### Search among crystals of two elements for a target density

Among 12 crystals of two elements, I searched for one with a density within 0.300 g/cm³ of 7.929 g/cm³, calculating the candidates one at a time with HSE12 in the unnamed code. The mean atomic mass of each candidate is already known and is listed below.

```
candidate	structure	mean atomic mass (u)
Ni8W	I4/mmm	73
ZnTe	NiAs type	96
Ag5Sn	R32	110
Cu8W	I4/mmm	77
AgPt	P4/nmm	151
AuSn	NiAs type	158
AuPd2	fluorite	137
Zr3Sn	Pm-3n	98
Ta2N	P-31m	125
PtRh	P4/nmm	149
AlRu7	I4/mmm	92
Ni4Mo	I4/m	66
```

Among crystals of two elements, earlier results show that those with a higher mean atomic mass mostly have a higher density. I used this to guide the choice.

The first candidate is AuPd2, and its density comes out as 11.719 g/cm³.

Too high, so I looked for a lower mean atomic mass and took Zr3Sn (98 u). The result is 7.320 g/cm³.

The result lies below the target, so the next candidate was Ag5Sn, with a higher mean atomic mass of 110 u. Its result is 9.815 g/cm³.

I made three runs in total and did not find the crystal I was looking for. By the rule behind the search and the values obtained, its mean atomic mass should lie between 98 u and 110 u. None of the candidates left untried falls in that window. The nearest value came from Zr3Sn, with 7.320 g/cm³.